In this section I look for the thickness of a film with (010) faces that brings the mean nearest-neighbour distance of MgGeP2 (Pna2_1) to 2.333 Å, within 0.003 Å, with calculations done in UPET at the PET-MAD-S 1.6 level. Only the settings 4.1, 8.2, 12.2 and 16.3 Å were available for the runs.

At 12.2 Å, the first calculation gives 2.346 Å. This is too high, and one run alone does not show which way to go, so a second run was made at 16.3 Å, which gives 2.354 Å. The previous step went the wrong way, and so the next run at 8.2 Å, on the other side, gives 2.332 Å. This is close enough to the target of 2.333 Å, so the search ended after three runs.

For reference, every run from this search is collected in the following table, in the order they were made.

```
thickness (Å)  mean nearest-neighbour distance (Å)
12.2                                         2.346
16.3                                         2.354
8.2                                          2.332
```